Our question concerns Ba3Ti2TaO9 (P4/mmm): which strain along [110] under uniaxial stress yields a uniaxial stress of 3.7 GPa within 0.7 GPa? We proceed by running MACE-MPA-0 calculations in MACE 0.3.16. Since calculations could be done at -3, -1.5, +1.5 and +3 % only, the question must be answered among these values.

A first calculation at -1.5 % yields -3.7 GPa.

+1.5 % is the next choice: the value is too low, and more stretching needs more tensile stress. It yields 3.5 GPa.

We have thus reached 3.7 GPa within the tolerance, and the search finishes here.